This section records a search among 10 crystals of three elements for one with a Debye temperature of 193 K, with a tolerance of 10 K. Candidates are calculated one after another with PET-OMat-S using UPET.

Earlier calculations provide the mean nearest-neighbour distance of every candidate, as listed in the following table.

\begin{tabular}{lr}
\hline
candidate & mean nearest-neighbour distance (Å) \\
\hline
Ti2Al5Ag (P2) & 2.7722 \\
MoSnS4 (Cmmm) & 2.4514 \\
TaRu6W (P4/mmm) & 2.7194 \\
Ta2SiGe (Pmmm) & 2.6272 \\
CdHgS2 (P3m1) & 2.5801 \\
Co2Ni4Pd (R-3m) & 2.4731 \\
K4SnP2 (R-3m) & 3.0335 \\
Li2HgI4 (P-42m) & 2.8043 \\
Al2Cu2Ag (R3m) & 2.6155 \\
MnFeB8 (C2/m) & 1.7739 \\
\hline
\end{tabular}

Among crystals of three elements, a larger mean nearest-neighbour distance has mostly gone with a lower Debye temperature in earlier results, and the choice of candidates is guided by this.

The first candidate is MoSnS4, with a Debye temperature of 310 K.

Too high, so the search moves to a larger mean nearest-neighbour distance. CdHgS2, at 2.5801 Å, yields 187 K.

The crystal sought has therefore been found, after two runs.